The question is which of 12 crystals that contain carbon has a shear modulus of 32.15 GPa, within 5.00 GPa. To answer it, the shear modulus is calculated with PET-OMAD-S in UPET, one candidate after the other. Earlier calculations give the formation energy for every candidate, as shown in the table.

| candidate | structure | formation energy (eV/atom) |
|---|---|---|
| Si6GeSn4C | P-4m2 | 0.341 |
| Ta2Nb3C5 | R-3m | -0.656 |
| HfTa2MoC4 | Pmm2 | -0.588 |
| Si5SnC2 | Cm | 0.277 |
| HfTi2CN2 | P3m1 | -1.631 |
| Si4SnC5 | R3m | 0.045 |
| HfTaVC3 | P3m1 | -0.733 |
| TaNb2WC2 | P3m1 | -0.463 |
| TaNbC2 | P-3m1 | -0.347 |
| Nb4C3N2 | C2/m | -0.539 |
| WSiC2 | P6_3mc | 0.293 |
| Ge2Pb3C | I-4m2 | 0.790 |

Among crystals that contain carbon, a higher formation energy mostly goes with a lower shear modulus, according to earlier results. The search uses this to choose the next candidate.

Calculating TaNbC2 first gives a shear modulus of 163.20 GPa.

The result lies above the target. The next candidate therefore has a higher formation energy: Ge2Pb3C, at 0.790 eV/atom, which gives 18.36 GPa.

To bring the value up, the search moves to a lower formation energy. With 0.341 eV/atom, Si6GeSn4C is chosen, and it gives 30.98 GPa.

The result is close enough to 32.15 GPa, so this crystal is the one the search was looking for.